Tuning the in-plane stress of Si2GeN4 (P2_1/m) through the biaxial strain in the (001) plane

The question addressed by these GFN1-xTB calculations in tblite is at which biaxial strain in the (001) plane the in-plane stress of Si2GeN4 (P2_1/m) equals 4.82 GPa, within a tolerance of 0.50 GPa. Runs can be performed at -1.6, -0.8, +0.8 and +1.6 %, and at no settings in between.

The search begins at -1.6 %, with a result of -5.02 GPa. At this point the result is too low. It is known that more stretching needs more tensile stress. This points the search toward +0.8 %, where the value is 2.37 GPa. A linear estimate from the last two results places the target near +1.60 %, so the next run is at +1.6 %, the closest available setting. It yields 4.67 GPa. The value is close enough to the target, and the search ends after three runs.

The runs discussed above are summarized below, listed in the sequence in which they were made.

| strain (%) | in-plane stress (GPa) |
|---|---|
| -1.6 | -5.02 |
| 0.8 | 2.37 |
| 1.6 | 4.67 |